For Pt2Te2SeS (Pm), the biaxial strain in the (001) plane is sought at which the density equals 9.36 g/cm³ within a tolerance of 0.02 g/cm³. The calculations use rev-vdW-DF2 in VASP 6.6.1. At settings other than -2, -1, 0, +1 and +2 %, no runs could be done.

The calculation at 0 % serves as a starting point and gives 9.59 g/cm³. The current result is too high, and stretching a crystal usually lowers its density. This fixes the side on which the next setting is chosen. At +2 % the calculation gives 9.35 g/cm³. This lies within the tolerance, and the search ends after two runs. Interpolating between the calculated points, exactly 9.36 g/cm³ would be reached at about +1.92 %.